The 13 films that contain phosphorus are searched for an ionisation energy of 5.6 eV, within 0.1 eV, by calculating one candidate at a time with PBEsol in SIESTA 5.4.2. Earlier calculations provide the band gap of every candidate, listed below.

| candidate | crystal structure | film | band gap (eV) |
|---|---|---|---|
| GaInP2(11-20) | P3m1 | 4.0 Å | 1.875 |
| GaAlP2(110) | Pmc2_1 | 10.0 Å | 1.508 |
| Al2Ga3P5(11-20) | R3m | 5.8 Å | 0.340 |
| AlPS4(100) | I-4 | 5.5 Å | 2.779 |
| GaIn2P3(11-20) | P3m1 | 4.1 Å | 1.825 |
| Ga2PN(11-20) | R3m | 7.0 Å | 1.006 |
| AlGa4P5(11-20) | R3m | 7.7 Å | 1.161 |
| In4As2PN(11-20) | R3m | 10.2 Å | 0.446 |
| Al4SbP3(11-20) | R3m | 9.9 Å | 0.265 |
| Al5InP6(010) | Cm | 17.6 Å | 1.017 |
| InBAsP(100) | Pmn2_1 | 7.4 Å | 1.129 |
| Ga3As2P(010) | Imm2 | 17.8 Å | 0.916 |
| LiZn2CuP2(110) | – | 8 Å, Cu at the surface | 0.803 |

The choice is guided by earlier results for films that contain phosphorus: where the band gap is larger, the ionisation energy is mostly higher as well.

Ga3As2P(010) comes first and gives 5.0 eV. Since the value is too low, the search moves to a larger band gap: GaInP2(11-20) (1.875 eV), giving 5.6 eV. With the result inside the tolerance of the target, this crystal is the one sought. The search took two runs.